My question here is which of 9 films that contain cadmium reaches a surface energy of 0.453 J/m², with a tolerance of 0.020 J/m². I answered it by calculating candidates one after another with SevenNet-l3i5 in SevenNet 0.13.0. Earlier calculations provide the mean nearest-neighbour distance of every candidate, and I collect them here.

| candidate | crystal structure | film | mean nearest-neighbour distance (Å) |
|---|---|---|---|
| CaCdS2O8(010) | Amm2 | 6.9 Å | 1.63 |
| CdGeN2(11-20) | R3m | 5.0 Å | 1.91 |
| ZnCdO2(100) | Pmn2_1 | 10.2 Å | 2.01 |
| MgCd3Se3S(11-20) | R3m | 10.6 Å | 2.57 |
| Mg2Cd3Te4Se(010) | Cm | 9.2 Å | 2.72 |
| ZnCdHgTe3(010) | Imm2 | 4.5 Å | 2.71 |
| HgCdTe2(11-20) | P3m1 | 4.6 Å | 2.77 |
| MgZnCd2S2O2(110) | Amm2 | 5.2 Å | 2.10 |
| CdHgTeS(11-20) | P3m1 | 6.6 Å | 2.58 |

Earlier results for films that contain cadmium show that those with a larger mean nearest-neighbour distance mostly have a lower surface energy. I use this to guide the choice of the next candidate. I began with CdHgTeS(11-20), for which the surface energy comes out as 0.101 J/m². As the value is too low, I went on to ZnCdO2(100), whose mean nearest-neighbour distance of 2.01 Å is smaller. The calculation gives 0.668 J/m². On a linear estimate, the target corresponds to a mean nearest-neighbour distance of about 2.23 Å. Among the candidates not yet tried, MgZnCd2S2O2(110) is closest with 2.10 Å. Its result is 0.643 J/m². Too high. The next choice is therefore MgCd3Se3S(11-20), with a larger mean nearest-neighbour distance of 2.57 Å. Its result is 0.339 J/m². In all, I made four runs in this search. On the evidence of those runs and of the rule by which candidates were chosen, the crystal I was seeking should have a mean nearest-neighbour distance between 2.10 Å and 2.57 Å, but no candidate left untried lies in that interval. The closest value among my results was 0.339 J/m², obtained for MgCd3Se3S(11-20).